This section describes a search for the biaxial strain in the (001) plane that brings the density of Si3Ge4Sn2C (Imm2) to 4.818 g/cm³, within a tolerance of 0.005 g/cm³. All runs used GFN1-xTB in tblite. The setting can take only the values -1, 0, +1 and +2 %, and no other values were available for the calculations.

At 0 %, the first calculation yields 4.784 g/cm³.

Our value is too low. We know that stretching a crystal usually lowers its density, so the next setting to try is -1 %, and it yields 4.818 g/cm³. That result lies within the tolerance, so the search stops after two runs.